### Reaching a set mean nearest-neighbour distance in LaBiS2O (single layer) by changing the biaxial strain in its plane

Target: a mean nearest-neighbour distance of 2.546 Å for LaBiS2O (single layer), with a tolerance of 0.001 Å. We vary the biaxial strain in its plane and calculate each case with PBE in Quantum ESPRESSO 7.5. Any run has to use one of 0, +1, +2 and +3 %. Settings in between are not available.

The first run, at 0 %, gives 2.534 Å. The value so far is too low. Since stretching a crystal usually moves its atoms apart, the next setting to try is +1 %, and it gives 2.540 Å.

A linear estimate through the last two runs points to about +2.0 %. We run the nearest setting, +2 %, and obtain 2.546 Å. That is within the tolerance, so the search stops here.